The task in this entry is to find, among 11 crystals of three elements, one whose minimum direct gap is 3.0 eV within 0.2 eV. Each candidate is calculated separately with PBE in Quantum ESPRESSO.

I list the formation energy of each candidate as found in earlier calculations.

| candidate | structure | formation energy (eV/atom) |
|---|---|---|
| KAu2Br3 | Cmcm | −0.6543 |
| Pb7Se3S4 | R3m | −0.5603 |
| AlIn3P4 | P-4m2 | −0.3267 |
| CsNaCl2 | R-3m | −1.8695 |
| CsCdBr3 | P6_3/mmc | −1.3709 |
| Cs3BrCl2 | Immm | −1.9706 |
| Ga2AsP | C2/m | −0.2508 |
| NaNbO3 | cubic perovskite | −2.4922 |
| CaBe3O4 | Amm2 | −2.4658 |
| ZrGeO3 | P4mm | −2.2154 |
| InSbTe3 | Cc | −0.1311 |

For crystals of three elements, earlier results show that a smaller minimum direct gap mostly comes with a higher formation energy. This guides my choice among the candidates.

The first candidate is Cs3BrCl2, and its minimum direct gap comes out as 4.5 eV. That is too high, so I turn to a crystal with a higher formation energy: CsCdBr3, whose formation energy is −1.3709 eV/atom. It gives 2.9 eV. This run settles the question. CsCdBr3 has a value of 2.9 eV.